For Zn3CdTeSe3 (Cm), the task is to find the strain along [010] under uniaxial stress at which the mean nearest-neighbour distance equals 2.516 Å to within 0.001 Å. The runs below are Stillinger-Weber calculations done in LAMMPS. The runs can only be made at the following settings: -3.6, -2.4, -1.2 and 0 %.

We start at -1.2 %. This gives 2.513 Å. We know that stretching a crystal usually moves its atoms apart. With the current value too low, this points to 0 % as the next setting, which gives 2.516 Å. Since this is close enough to 2.516 Å, the search is complete.